**Searching crystals of space group Immm that contain sulfur for a chosen minimum direct gap**

Here are 9 crystals of space group Immm that contain sulfur. We want one whose minimum direct gap comes to 1.893 eV, within 0.060 eV. Candidates are calculated one after another with HSE06 in VASP. Each candidate's formation energy is already known from past calculations. The table gathers them in one place.

```
candidate	formation energy (eV/atom)
Ba2SrS3	-2.2858
Sc2TeS2	-1.8919
SrS2	-1.4681
Ba3Se2S	-2.2948
BaS2	-1.5566
MgSn2S3	-0.6844
CaS2	-1.3754
MgCd2S3	-0.9094
MgPb2S3	-0.8221
```

In earlier results for crystals of space group Immm that contain sulfur, those with a higher formation energy mostly had a smaller minimum direct gap. This rule shapes which candidate comes next. The search opens with CaS2. Its minimum direct gap is 2.891 eV. That is too high, so the next candidate should have a higher formation energy. The choice is MgPb2S3, whose formation energy is -0.8221 eV/atom. It gives 1.901 eV. This crystal is the one the search was looking for.